# A screen of films with (11-20) faces for a chosen surface energy

Using UPET with PET-MAD-S 1.6, we calculate the surface energy of 10 films with (11-20) faces one at a time, until one reaches 2.37 J/m² within 0.08 J/m². The table below lists the mean nearest-neighbour distance for each candidate, as known from earlier calculations.

```
candidate        crystal structure    film  mean nearest-neighbour distance (Å)
AlInAs2(11-20)                P3m1  16.6 Å                                 2.49
ThCd2(11-20)                P6/mmm  10.0 Å                                 3.06
MoP(11-20)                 WC type   9.6 Å                                 2.41
Mg4CdSe5(11-20)                R3m   4.3 Å                                 2.51
SrCd2Sb2(11-20)              P-3m1   4.7 Å                                 2.91
TaWN2(11-20)                 P-6m2   5.8 Å                                 2.08
Al4AsP3(11-20)                 R3m   3.9 Å                                 2.30
Zn2TeSe(11-20)                 R3m   8.4 Å                                 2.46
Li2SnN2(11-20)               P-3m1   4.9 Å                                 2.06
InAuTe2(11-20)                P3m1   6.8 Å                                 2.73
```

For films with (11-20) faces, earlier results mostly pair a larger mean nearest-neighbour distance with a lower surface energy. Candidates are picked with this in mind.

A first run on SrCd2Sb2(11-20) yields 0.52 J/m². Too low. Moving to a smaller mean nearest-neighbour distance, we try TaWN2(11-20) (2.08 Å) and get 2.37 J/m². This crystal is the one sought, so the search ends after two runs.